## Crystals that contain nickel and the search for a wanted density of states near the Fermi level

This section searches 11 crystals that contain nickel for a density of states near the Fermi level of 0.548 states/eV per atom, with a tolerance of 0.050 states/eV per atom. We compute the density of states near the Fermi level of one candidate after another with PBE in SIESTA 5.4.2.

The following table gives, for every candidate, the mean nearest-neighbour distance known from earlier calculations.

| candidate | structure | mean nearest-neighbour distance (Å) |
|---|---|---|
| CoNi2Pt | Pmm2 | 2.5381 |
| NiSiGe | half-Heusler | 2.4358 |
| NiW | R-3m | 2.6803 |
| NiPt3Si4 | I4mm | 2.4296 |
| Hf2Ni | antifluorite | 2.6775 |
| NiPdPtRu | Pmmm | 2.6999 |
| NiSi | NiAs type | 2.3681 |
| Al4CoNi3 | R-3m | 2.4873 |
| Al2CoNi | P4/mmm | 2.4848 |
| FeNi5PdRe | P4/mmm | 2.5390 |
| AlNiCu | P3m1 | 2.4951 |

For crystals that contain nickel, previous results indicate that mean nearest-neighbour distance and density of states near the Fermi level mostly rise together, so that a larger mean nearest-neighbour distance points to a higher density of states near the Fermi level. This serves as a guide in the search. A first calculation, for NiW, returns 1.131 states/eV per atom. Since the result exceeds the target, the next candidate has a smaller mean nearest-neighbour distance. We take FeNi5PdRe (2.5390 Å) and find 1.340 states/eV per atom. Against the rule of thumb, the result for FeNi5PdRe moves away from the target. The mean nearest-neighbour distance is thus only part of the picture, and we go on. We are above the target and move to NiSi, whose mean nearest-neighbour distance of 2.3681 Å is smaller. This gives 0.449 states/eV per atom. This result is too low, so we turn to a crystal with a larger mean nearest-neighbour distance: NiPt3Si4, whose mean nearest-neighbour distance is 2.4296 Å. It gives 0.183 states/eV per atom. The result for NiPt3Si4 moves away from the target, against the rule of thumb, so the mean nearest-neighbour distance is not all that counts. We continue the search. Since the result falls short of the target, the next candidate has a larger mean nearest-neighbour distance. We take AlNiCu (2.4951 Å) and find 0.569 states/eV per atom. Here the result agrees with the target of 0.548 states/eV per atom, which identifies this crystal as the one sought.